We search 10 crystals of three elements for one with a formation energy of -1.3966 eV/atom within 0.1000 eV/atom, calculating the formation energy with PBE in CP2K 2026.2 for one candidate at a time. We collect the mean nearest-neighbour distance of the candidates, taken from earlier calculations, in the following table.

| candidate | mean nearest-neighbour distance (Å) |
|---|---|
| InAu4Sb (C2) | 2.9026 |
| NbWSi4 (P2_1/m) | 2.6476 |
| LaAlO3 (cubic perovskite) | 2.0670 |
| TiTaW2 (P4mm) | 2.7555 |
| Si2Ge7Sn (Imm2) | 2.4776 |
| ScAl2Sb3 (P-6m2) | 2.8908 |
| BiPO5 (Cc) | 1.6260 |
| HfTiO4 (P2_1/c) | 1.9847 |
| Al2TeC (R3m) | 2.1546 |
| ZrHfS4 (I4_1/a) | 2.4897 |

The choice follows a trend from earlier results for crystals of three elements: those with a larger mean nearest-neighbour distance mostly show a higher formation energy. Starting with NbWSi4, we find a formation energy of -0.3683 eV/atom. The value exceeds the target, and we choose Al2TeC, whose mean nearest-neighbour distance is smaller at 2.1546 Å. It gives -0.0149 eV/atom. For Al2TeC, the value departs from the target instead of approaching it, so mean nearest-neighbour distance only partly guides the choice. We proceed with further candidates. To bring the value down, we select BiPO5, whose mean nearest-neighbour distance of 1.6260 Å is smaller, and obtain -1.3632 eV/atom. This crystal meets the requirement, and no further candidates need checking.